We look for the strain along [110] under uniaxial stress that gives GaN (zinc blende) a volume per atom of 11.35 Å³, within 0.01 Å³. Each run is a CAM-B3LYP calculation in VASP 6.6.1. The available settings are -1.6, -0.8, 0, +0.8 and +1.6 %. No other values can be used.

Run 1 is at 0 %. We get 11.40 Å³.
With -0.8 % we get 11.35 Å³. We chose this setting because the last value was too high and stretching a crystal usually gives it more volume.
This lies within the tolerance. The search took two runs.